At which biaxial strain in the (100) plane does the volume per atom of Zr3HfO8 (Pmm2) reach 11.28 Å³, within 0.02 Å³? You answer this with PBE calculations in the unnamed plane-wave code. Only the settings -1.6, -0.8, 0, +0.8 and +1.6 % are available for runs.

At 0 %, the first calculation yields 11.51 Å³. The current value is too high. From physics we know that stretching a crystal usually gives it more volume, so -1.6 % is the sensible next choice. It yields 11.29 Å³. That meets the target within the tolerance. The search ends here, after two runs.